The question is at which biaxial strain in the (0001) plane the volume per atom of Cu5Ge2 (R-3m) reaches 13.846 Å³, within 0.030 Å³. Calculations with PBE in VASP answer it. The permitted settings are -3.6, -2.4, -1.2 and 0 %. Runs at other settings are not possible.

The first run, at 0 %, gives 14.074 Å³. The result up to now is too high. The relevant fact is that stretching a crystal usually gives it more volume. This points toward -1.2 %. At -1.2 % the value is 13.857 Å³. This is close enough to the target. No further runs are needed.